# Finding the share of In replaced by Al that gives In (I4/mmm) the wanted volume per atom

At which share of In replaced by Al does In (I4/mmm) have a volume per atom of 23.7 Å³? We accept a deviation of 0.5 Å³. The calculations use PBEsol in the unnamed code. Only the settings 0, 25, 50, 75 and 100 % can be used for the runs.

At 50 %, the first run gives 21.2 Å³. The value is too low. We do not yet know the direction. A second run at 100 % gives 16.2 Å³. A linear estimate from the last two runs gives about 25 %. The nearest setting available is 25 %. There we get 23.5 Å³. This is within the tolerance, so the search ends.